# The strain along [0001] under uniaxial stress at which NiSb (NiAs type) has the wanted transverse strain

Which strain along [0001] under uniaxial stress puts the transverse strain of NiSb (NiAs type) at -0.43 %, within 0.09 %? Calculations with PBEsol in the unnamed code settle it. Runs are only available at -3, -1.5, +1.5 and +3 %.

The first run, at -3 %, gives 0.95 %. A crystal that is stretched in one direction usually shrinks across it. With the current value too high, that points to +1.5 %, and the run there gives -0.44 %. This is within the tolerance, and the search is done. For exactly -0.43 %, interpolation gives about +1.47 %.